Among 10 crystals that contain indium, the one with a transverse speed of sound of 2.287 km/s, within 0.080 km/s, was sought. The transverse speed of sound was calculated for one candidate at a time with PBE in VASP 6.6.1. The following table gives the volume per atom of the candidates, taken from earlier calculations.

| candidate | volume per atom (Å³) |
|---|---|
| Lu2InN3 (Immm) | 13.31 |
| AlIn4As3P2 (R3m) | 27.06 |
| Sc2AlInN4 (Cmmm) | 11.18 |
| GaInSbP (Pmm2) | 28.11 |
| InBSbP (R3m) | 22.35 |
| AlInP2 (P-4m2) | 23.42 |
| Al2InAsP2 (P3m1) | 23.48 |
| Al2Ga3InSb6 (P3m1) | 31.17 |
| ScInN2 (P-3m1) | 12.28 |
| LiIn2Rh (Heusler) | 17.38 |

For crystals that contain indium, earlier results indicate that the transverse speed of sound is mostly lower where the volume per atom is larger. This was taken into account when the candidates were chosen.

The calculation for Sc2AlInN4, taken first, gave 4.995 km/s. The target having been exceeded, Al2Ga3InSb6 was chosen for its larger volume per atom of 31.17 Å³. Its calculation gave 2.287 km/s. Since the result corresponds to the target of 2.287 km/s, this crystal was taken as the one sought.